At which strain along [100] under uniaxial stress does the mean nearest-neighbour distance of Ti3WSi8 (Amm2) come to 2.4906 Å, within 0.0010 Å? Calculations with PBE, carried out in the unnamed plane-wave code, are used to answer this. Only the settings -1, 0, +1 and +2 % are available for the runs.

Starting at 0 %, the calculation gives 2.4987 Å. The result so far is too high, and since stretching a crystal usually moves its atoms apart, the setting -1 % is the appropriate next step. It gives 2.4910 Å. This is within the tolerance, and the search ends here.